Selection of a crystal by Young's modulus from crystals that contain copper

Calculations with EAM in LAMMPS are made for one candidate at a time, to find which of 10 crystals that contain copper has a Young's modulus of 178 GPa within 3 GPa. For each candidate, the volume per atom from earlier calculations is shown in the table.

```json
[
  {"candidate": "TiCu (P3m1)", "volume per atom (Å³)": 15.266},
  {"candidate": "Cu3Pd2 (R-3m)", "volume per atom (Å³)": 13.289},
  {"candidate": "NiCu6 (C2/m)", "volume per atom (Å³)": 11.753},
  {"candidate": "FeCo2Cu (P4/mmm)", "volume per atom (Å³)": 11.446},
  {"candidate": "AlCuPt (half-Heusler)", "volume per atom (Å³)": 15.333},
  {"candidate": "Co2NiCu (Imm2)", "volume per atom (Å³)": 11.266},
  {"candidate": "Cu7Au (Fm-3m)", "volume per atom (Å³)": 12.506},
  {"candidate": "Fe3CoCuPd (Amm2)", "volume per atom (Å³)": 12.321},
  {"candidate": "Ta7Cu6 (R-3m)", "volume per atom (Å³)": 14.926},
  {"candidate": "Al2Cu4Pt (R3m)", "volume per atom (Å³)": 13.443}
]
```

For crystals that contain copper, a larger volume per atom has mostly been found together with a lower Young's modulus. The next candidate is chosen on this basis.

For Ta7Cu6, taken first, the Young's modulus is found to be 84 GPa.

As the value is too low, FeCo2Cu is calculated next, its volume per atom being smaller at 11.446 Å³. The result is 139 GPa.

This is too low, so a crystal with a smaller volume per atom is taken next: Co2NiCu, with 11.266 Å³. It gives 178 GPa.

This crystal matches the target of 178 GPa, and the search is stopped.